At which biaxial strain in the (001) plane does the volume per atom of ZnCd4Te5 (Cm) come to 32.312 Å³, within 0.030 Å³? This is determined by calculations with PBEsol in GPAW 26.7.0. The search is confined to -1.5, -1, -0.5 and 0 %, since runs are possible at these settings only.

A first run at -1.5 % gives a value of 32.104 Å³. Status: the value is too low. It is known that stretching a crystal usually gives it more volume. Setting -0.5 % lies on the side this indicates, and its result is 32.399 Å³. A straight line through the two latest points meets the target near -0.79 %, so -1 % is chosen. Result: 32.252 Å³. The search stops here without a result inside the tolerance. The target, 32.312 Å³, falls between the values from the neighbouring settings -1 % and -0.5 %. Setting -1 % gives the closest value, 32.252 Å³. By linear interpolation, the target would be reached at about -0.80 %.